Target: a maximum zone-centre phonon frequency without LO shift of 420.75 cm⁻¹, within 5.00 cm⁻¹. Candidates: 8 crystals of space group Pmm2. Method: PET-OMat-S in UPET, one candidate per run.

Candidates and their known mean atomic masses:

```
candidate     mean atomic mass (u)
TaVMo2P4                     68.46
TiTaV2Si4                    55.38
Co5Ru3Si2Ge2                 66.61
MnFeCoNi5                    57.90
Zn3HgSe2S2                   77.35
Co5Ni3Si2Ge2                 56.01
Pd12Sn3Sb                   109.68
Hf5Ta3Si8                   103.75
```

Among crystals of space group Pmm2, a higher mean atomic mass has mostly been found together with a lower maximum zone-centre phonon frequency without LO shift in earlier results. This trend is used to select candidates. The search starts with Pd12Sn3Sb, which gives 190.77 cm⁻¹. Since the value is below the target, TiTaV2Si4 is chosen next for its lower mean atomic mass of 55.38 u. It yields 425.03 cm⁻¹. The result matches the target, which identifies this crystal as the one sought and ends the search.